Biaxial strain in the (0001) plane as a handle on the Poisson's ratio of GeSiC2 (R3m)

We look for the biaxial strain in the (0001) plane that gives GeSiC2 (R3m) a Poisson's ratio of 0.144, within 0.002, using PBEsol calculations in Quantum ESPRESSO. You may choose from 0, +0.8, +1.6 and +2.4 %, and no other settings are possible.

The first run, at +0.8 %, gives 0.168.

The value is too high. One run alone does not tell the direction, so we try +1.6 % next and get 0.157.

A straight line through the last two runs reaches the target at about +2.55 %. The nearest available setting is +2.4 %, which gives 0.145.

This result lies within the tolerance, and the search ends here.